Which strain along [110] under uniaxial stress gives K2S (antifluorite) a volume per atom of 33.325 Å³ within 0.020 Å³? Runs with PBEsol in CP2K 2026.2 answer this. Only the settings -1.5, -0.75, 0, +0.75 and +1.5 % are available for runs.

First run at -1.5 % gives 33.010 Å³. The result is too low, and stretching a crystal usually gives it more volume. The search therefore continues with -0.75 %, giving 33.113 Å³. A straight line through the last two runs reaches the target at about +0.79 %. The nearest available setting, +0.75 %, gives 33.322 Å³. The search is complete after three runs, as this result lies within tolerance.